For SiC (wurtzite), the lattice parameter a should come to 3.8840 Å, within 0.0400 Å, and the task is to find the share of C replaced by Ge that does this. Calculations are made with LDA in the unnamed code. Runs are possible only at the following settings: 0, 50, 75 and 100 %.

First run: at 50 %, the value is 3.3944 Å. That is lower than wanted. A second run at 75 %, to find the direction, gives 3.6697 Å.

A linear estimate from the last two points puts the target near 94 %. I run at 100 %, the closest setting, and get 3.8703 Å. The target of 3.8840 Å is now met within the tolerance, so the search ends after three runs.

The runs described so far are listed below in the order in which they were done.

| share replaced (%) | a (Å) |
|---|---|
| 50 | 3.3944 |
| 75 | 3.6697 |
| 100 | 3.8703 |